# Searching crystals of space group R3m for a chosen maximum zone-centre phonon frequency without LO shift

The task: find, among 12 crystals of space group R3m, a crystal whose maximum zone-centre phonon frequency without LO shift comes within 20.00 cm⁻¹ of 272.15 cm⁻¹. MACE computes one candidate after the other with MACE-MPA-0.

Earlier calculations already give the bulk modulus of each candidate, listed below.

| candidate | bulk modulus (GPa) |
|---|---|
| Ta2Nb2VC5 | 332.56 |
| GeTe | 30.95 |
| CdSnTeSe | 39.08 |
| Zn5SeS4 | 67.24 |
| Ta2NbCo9 | 236.63 |
| Mn2CoAgSb2 | 85.94 |
| AlCu2Ag | 100.92 |
| VGaC2 | 163.05 |
| Hg5Se2S3 | 43.77 |
| TiCoSi2Ge2 | 115.05 |
| HfTiWC2 | 229.88 |
| NbSi4C5 | 194.97 |

For crystals of space group R3m, earlier results link the two properties: where the bulk modulus is higher, the maximum zone-centre phonon frequency without LO shift is mostly higher too. That pattern steers the search.

The first candidate is Mn2CoAgSb2, and its maximum zone-centre phonon frequency without LO shift comes out at 240.31 cm⁻¹.

That is too low, so we pick a crystal with a higher bulk modulus: AlCu2Ag, with 100.92 GPa. It gives 259.67 cm⁻¹.

This crystal fits the target, and the search finishes after two runs.